## Finding the share of Si replaced by Sn at which Mg2Si (antifluorite) has the heat capacity at 300 K we want

The goal is a heat capacity at 300 K of 23.83 J/(K·mol of atoms) for Mg2Si (antifluorite), within 0.04 J/(K·mol of atoms). We look for the share of Si replaced by Sn that gives it. The runs use PET-OMAD-S in UPET. Nothing between the listed points is computed. The available settings are 0, 25, 50, 75 and 100 %.

First try: 50 %. That gives 23.71 J/(K·mol of atoms). We are below the target. To learn which way to move, we run at 100 %. The result is 24.18 J/(K·mol of atoms).

The runs at 50 % and 100 % enclose the target. So 75 %, lying between them, comes next. It gives 23.81 J/(K·mol of atoms). That is close enough to the target. The search took three runs. For exactly 23.83 J/(K·mol of atoms), interpolation between the runs points to about 76.4 %.